# Picking a crystal with a set electron affinity from films with (100) faces that contain chlorine

Which of these 16 films with (100) faces that contain chlorine has an electron affinity of 1.664 eV, give or take 0.100 eV? One candidate at a time, PBEsol calculations in VASP 6.6.1 answer that.

For each candidate, the mean nearest-neighbour distance is available from earlier calculations:

```
candidate	crystal structure	film	mean nearest-neighbour distance (Å)
K2MgCl4(100)	I4/mmm	12.3 Å	2.633
Al2Ga2P3Cl3(100)	C2	20.5 Å	2.350
ZnCl2(100)	Pna2_1	6.4 Å	2.243
Al2Ga2SbP2Cl3(100)	–	10 Å, Sb at the surface	2.372
PbClF(100)	P4/nmm	10.2 Å	2.592
Cu2AgCl3(100)	I-4m2	3.8 Å	2.250
Ag5Br2Cl3(100)	Immm	5.9 Å	2.680
Sb2PClO(100)	P4/nmm	7.8 Å	2.395
Al2Ga2P2NCl3(100)	–	10 Å, N at the surface	2.064
Na2MgCl4(100)	Pbam	6.9 Å	2.527
Cu2NCl(100)	C2	4.7 Å	1.955
Al2Ga2AsP2Cl3(100)	–	10 Å, As at the surface	2.359
BaLa2Cl8(100)	C2/m	4.2 Å	2.831
Cs2SnBrCl5(100)	I4mm	3.7 Å	2.691
Na5Br2Cl3(100)	C2/m	13.6 Å	2.775
K3Na2Cl5(100)	Immm	6.2 Å	2.864
```

Earlier results for films with (100) faces that contain chlorine show that those with a larger mean nearest-neighbour distance mostly have a smaller electron affinity, which helps guide the choice.

The first candidate is ZnCl2(100), and its electron affinity comes out as 3.024 eV. That is too high, so a crystal with a larger mean nearest-neighbour distance comes next: Na2MgCl4(100), whose mean nearest-neighbour distance is 2.527 Å. It gives 2.823 eV. Too high. Moving to a larger mean nearest-neighbour distance, the next candidate is BaLa2Cl8(100) at 2.831 Å, giving 3.450 eV. That moved away from the target for BaLa2Cl8(100), so the rule based on mean nearest-neighbour distance clearly has limits. To bring the value down, K3Na2Cl5(100) is next, as its mean nearest-neighbour distance is larger (2.864 Å). The result is 1.694 eV. It falls within the tolerance, so the crystal has been found.